For ZnTe (zinc blende) I look for the share of Te replaced by S that brings the electronic permittivity to 7.917, give or take 0.100, using r2SCAN in the unnamed plane-wave code. Runs are possible at 0, 50, 75 and 100 % only, so I have to work with those points.

Starting point: 100 %, giving 5.432. Result of the first run too low, and that run used the extreme setting at its end of the range. So I can only move one way. 50 % gives 6.724. The linear estimate from the last two runs is about 4 %. Nearest setting available: 0 %. Result: 7.847. That is within the tolerance, so I stop here after three runs.

All runs described above are listed below in the order I made them.

```
share replaced (%),electronic relative permittivity
100,5.432
50,6.724
0,7.847
```